Finding a target mean nearest-neighbour distance among crystals that contain aluminium

Which of 9 crystals that contain aluminium has a mean nearest-neighbour distance of 2.8621 Å, within 0.0300 Å? We calculate the mean nearest-neighbour distance with SevenNet-0 in SevenNet, one candidate at a time. For every candidate, the mean atomic mass is known in advance:

| candidate | structure | mean atomic mass (u) |
|---|---|---|
| LaTiAlSnO6 | F-43m | 43 |
| Zr10Al3Sn3 | P-62m | 84 |
| AlInCu2O4 | R-3m | 42 |
| Al6Co2Pt2RhRu | I4mm | 73 |
| Al2Pt8Te | P4/mmm | 158 |
| Ti2AlAgO6 | P4/mmm | 33 |
| Al7GaN8 | Pmm2 | 23 |
| Al5Ga2BN8 | P3m1 | 25 |
| Y2AlNiO6 | R-3 | 36 |

For crystals that contain aluminium, earlier results link a higher mean atomic mass to a larger mean nearest-neighbour distance in most cases. The search uses this to pick candidates.

The first candidate is Al6Co2Pt2RhRu, with a mean nearest-neighbour distance of 2.5452 Å.

The value is too low. Next comes Zr10Al3Sn3, with a higher mean atomic mass of 84 u, and it gives 2.8660 Å.

That is within the tolerance, so this crystal is the one sought. The search stops here.